NaLi7O4 (Cm): biaxial strain in the (010) plane required for a given band gap

At which biaxial strain in the (010) plane does the band gap of NaLi7O4 (Cm) come to 5.923 eV, within 0.020 eV? This is determined by calculations with HSE06@PBE in GPAW 26.7.0. Relaxation of the structures had been done separately with PBEsol. Calculations are restricted to the settings -0.5, 0, +0.5 and +1 %.

The initial calculation is made at 0 % and returns 6.039 eV. Above target. A run at -0.5 % is added to determine the direction and returns 6.097 eV. A straight line through the last two runs reaches the target at about +1.00 %. The nearest available setting, +1 %, gives 5.889 eV. The results at 0 % and +1 % bracket the target. A run at +0.5 %, between them, yields 5.965 eV. Between +0.5 % and +1 % there is no further setting to try, and the target of 5.923 eV sits between their results without either being close enough. The nearest value is 5.889 eV, from +1 %. Interpolation between the two points puts the target at about +0.78 %.